**Setting the share of Li replaced by Na to obtain a target mean nearest-neighbour distance for LiAlO2 (P4_12_12)**

We want to know the share of Li replaced by Na for which the mean nearest-neighbour distance of LiAlO2 (P4_12_12) comes to 1.8639 Å within 0.0050 Å. Calculations with PBE, carried out in the unnamed code, will tell us. Only 0, 25, 50, 75 and 100 % are available as settings for the runs, and any answer must be chosen from among them.

We begin with a run at 0 %, which gives 1.8192 Å.

Run one took an extreme setting and fell short. Settings on one side are all that is left. Trying 50 % gives 1.8624 Å. This meets the target of 1.8639 Å within the tolerance, and the search is complete.